This section identifies which of 10 crystals that contain arsenic reaches a band gap of 1.357 eV to within 0.050 eV. Each candidate is calculated in turn with HSE03 in VASP 6.6.1. The crystal structures had been relaxed with PBE before these calculations.

The mean atomic mass of each candidate is already known and is listed below.

```
candidate   structure  mean atomic mass (u)
In3SbAs2        I-4m2                   103
AlBAs2           P3m1                    47
BePbAs2           R3m                    92
RbHg4As3       P4/mmm                   139
Al2GaAsN2        P3m1                    38
TiInAs2          P3m1                    78
B2SbAs          P-4m2                    55
AsPS4             I-4                    39
In4As3P         P-43m                    89
Ga10SbAsP8         Pm                    57
```

Earlier results for crystals that contain arsenic link a higher mean atomic mass to a smaller band gap in most cases, and the candidates are chosen accordingly.

1. As the first candidate, TiInAs2 has a band gap of 0.000 eV.
2. Being below the target, the result calls for a lower mean atomic mass. The next candidate, AsPS4 at 39 u, gives 1.343 eV.

AsPS4 gives 1.343 eV, which meets the target, and the search ends.